This search looks for a Fermi velocity of 4.51 ×10⁵ m/s, within 0.10 ×10⁵ m/s, among 11 crystals of space group P4/mmm that contain iridium, calculating one candidate at a time with r2SCAN in VASP.

For each candidate, the volume per atom from earlier calculations is as follows:

| candidate | volume per atom (Å³) |
|---|---|
| IrRu | 13.916 |
| TaCo2Ir | 12.870 |
| TaIr | 15.907 |
| RhIr | 14.016 |
| HfIr | 17.194 |
| IrRuSi2 | 12.856 |
| NbCo2Ir | 12.857 |
| TiIrRu2 | 14.392 |
| Al2Ir | 16.923 |
| VIr | 13.713 |
| NiIr | 12.455 |

The choice draws on earlier results for crystals of space group P4/mmm that contain iridium: there, a larger volume per atom usually comes with a higher Fermi velocity.

The first run, on RhIr, yields 6.25 ×10⁵ m/s. Too high, so the search moves to a smaller volume per atom and takes IrRuSi2 (12.856 Å³), which yields 3.81 ×10⁵ m/s. A linear estimate gives a volume per atom of about 13.189 Å³ for the target. Among those left, TaCo2Ir with 12.870 Å³ is closest, and its value is 3.40 ×10⁵ m/s. The result for TaCo2Ir moved away from the target, against the rule of thumb, so the volume per atom is not all that counts. The search goes on. A larger volume per atom should raise the result, so VIr (13.713 Å³) follows and gives 4.51 ×10⁵ m/s. The search ends here. This crystal meets the target of 4.51 ×10⁵ m/s.